# Finding a target density among crystals of space group R3m

Task: which of 12 crystals of space group R3m has a density of 4.318 g/cm³, within 0.300 g/cm³? We calculate the density with PET-OMAD-S in UPET, one candidate at a time. The table below lists the known mean atomic mass of each candidate.

```
candidate    mean atomic mass (u)
Mg3BeSeS3                   32.13
AlGa4As5                    68.05
ZrSiGe4N8                   37.28
Ta3Al2Si2C3                 68.90
HfTaC2                      95.87
YSc2AlN4                    32.73
AgPtRh3                    122.34
In8As4PN3                   80.70
AlGaAsP                     50.65
SnTe                       123.16
Cd4HgRh2Si                 110.52
In2PN                       68.66
```

This rule holds for crystals of space group R3m in earlier results: if the mean atomic mass is higher, the density is mostly higher too. It guides the search. The first candidate is In2PN. The calculation gives 5.651 g/cm³. The result is too high. Next comes a crystal with a lower mean atomic mass. We take AlGaAsP (50.65 u) and get 3.911 g/cm³. The result is too low. Next comes a crystal with a higher mean atomic mass. We take AlGa4As5 (68.05 u) and get 4.964 g/cm³. Result of the search: none. The wanted crystal should have a mean atomic mass above 50.65 u and below 68.05 u. This follows from the search rule and the results so far. But no candidate we have not yet tried is in that range. The closest we got was 3.911 g/cm³, for AlGaAsP.